## Finding the pressure that gives Ca4BiAs (I4mm) the wanted change in volume per atom

The goal is a change in volume per atom of −5.051 % for Ca4BiAs (I4mm), within 0.200 %. We change the pressure and calculate the change in volume per atom with PET-OMAD-S, using UPET. Only the settings 0.5, 1, 1.5 and 2 GPa can be used for the runs.

We start at 0.5 GPa. The result is −1.420 %. The first setting was at the edge of the range. Its result is too high. The remaining settings all lie on one side of it. Next comes 1 GPa, which gives −2.687 %. A straight line through the last two runs reaches the target at about 1.93 GPa. The nearest available setting is 2 GPa. It gives −5.005 %. That meets the target of −5.051 %. No more runs are needed.